**Finding the pressure that sets the band gap of Ag2O (Pn-3m)**

At which pressure does the band gap of Ag2O (Pn-3m) reach 0.343 eV, within 0.010 eV? We answer this with r2SCAN calculations in VASP. The search is limited to 0, 3, 6 and 12 GPa. Runs at other settings are not possible.

At 0 GPa, the first run gives 0.239 eV. The first run used an end setting and gave a value that was too low. Only settings on one side remain. The next is 3 GPa, which gives 0.290 eV. A straight line through the last two runs reaches the target near 6.1 GPa. The closest available setting is 6 GPa, which gives 0.339 eV. This is within the tolerance, so the search ends.